# Which of the gallium-doped crystals has the wanted substitution energy

Which of these 11 gallium-doped crystals has a substitution energy of -0.472 eV, within 0.100 eV? I answered this with PBEsol calculations in VASP 6.6.1, one candidate after another.

Earlier calculations give the following change in volume per atom for the candidates:

```
candidate  crystal structure                                                              defect  change in volume (%)
Ni2SiO4               spinel                                          Ga-doped, cell of 28 atoms                   1.5
Nb3Al5                  Pmmm                                          Ga-doped, cell of 32 atoms                  -0.1
Si3Ge3N8                  Cc                                          Ga-doped, cell of 28 atoms                   0.8
SiGe4SnN8               C2/m                                          Ga-doped, cell of 28 atoms                   0.6
Sc2Al               P6_3/mmc                                          Ga-doped, cell of 36 atoms                  -0.4
MgZnCdO3              P2_1/m                                          Ga-doped, cell of 24 atoms                  -0.6
TaWSi2Ge2               Amm2                                          Ga-doped, cell of 36 atoms                   0.1
YSc2InN4                Pmmm                                          Ga-doped, cell of 32 atoms                  -1.6
CaSi2                   R-3m                                          Ga-doped, cell of 48 atoms                   0.6
Si2N2O                Cmc2_1                                          Ga-doped, cell of 30 atoms                   2.5
MgZnO2                  P3m1  Ga-doped, +3% biaxial strain in the (0001) plane, cell of 36 atoms                   1.0
```

Earlier results for gallium-doped crystals show that those with a larger change in volume per atom mostly have a higher substitution energy. I use this to guide the choice.

1. Starting with Ga-doped SiGe4SnN8, I obtain a substitution energy of 0.543 eV.
2. Too high, so I move to a smaller change in volume per atom and pick Ga-doped Nb3Al5 (-0.1 %). The result is 0.079 eV.
3. Drawing a straight line through the two most recent results, the target corresponds to a change in volume per atom of roughly -0.9 %. Of the candidates left, Ga-doped MgZnCdO3 (-0.6 %) is nearest, and its result is -0.113 eV.
4. The last two results define a straight line that reaches the target at a change in volume per atom of about -1.5 %. Of the candidates not yet calculated, Ga-doped YSc2InN4 (-1.6 %) is closest, and its result is -0.435 eV.

Ga-doped YSc2InN4 meets the target with -0.435 eV, after four runs.